# Searching among point defects in crystals that contain magnesium for a crystal with a chosen substitution energy

Among 13 point defects in crystals that contain magnesium, one with a substitution energy of 8.13 eV within 0.30 eV is sought. The calculations use SevenNet-l3i5+D3(BJ) in SevenNet 0.13.0, one candidate at a time. Earlier calculations already provide change in volume per atom for all candidates, summarised in this table.

```
candidate   crystal structure                                                               defect  change in volume (%)
MgCdSn2O6                  R3                                           Sb-doped, cell of 40 atoms                  0.32
Mg6SeS5                  P3m1                                           Sb-doped, cell of 48 atoms                  0.91
Ba2MgP2                  Ibam                                            S-doped, cell of 30 atoms                 -0.20
MgZnGe2O6                  R3                                            F-doped, cell of 40 atoms                  1.57
KMgP                     Cmme  Ca-doped, −4.5% biaxial strain in the (110) plane, cell of 24 atoms                 -0.55
MgZnO2                 Pmc2_1                                           Ag-doped, cell of 32 atoms                  1.93
La2MgGeO6                 R-3                                           In-doped, cell of 40 atoms                  3.59
MgZn3O4                 I-42m                                           In-doped, cell of 32 atoms                  2.10
KMgAs                    Pmmn    Ag-doped, −3% biaxial strain in the (100) plane, cell of 24 atoms                 -0.51
Mg3Nb6O11               P-3m1                                           Ti-doped, cell of 40 atoms                 -0.86
Mg4ZnO5                  C2/m                                           As-doped, cell of 30 atoms                  8.01
MgScGaSnN4                 Pm                                           Si-doped, cell of 32 atoms                  3.86
Mg3ZnTe4                P-43m                                           Cl-doped, cell of 32 atoms                 -0.73
```

The choice of candidates draws on earlier results for point defects in crystals that contain magnesium, in which those with a larger change in volume per atom mostly show a higher substitution energy.

Starting with F-doped MgZnGe2O6, the calculation gives 0.26 eV. Too low. Next is As-doped Mg4ZnO5, whose change in volume per atom of 8.01 % is larger, with a result of 8.25 eV. Being within the tolerance, this crystal concludes the search.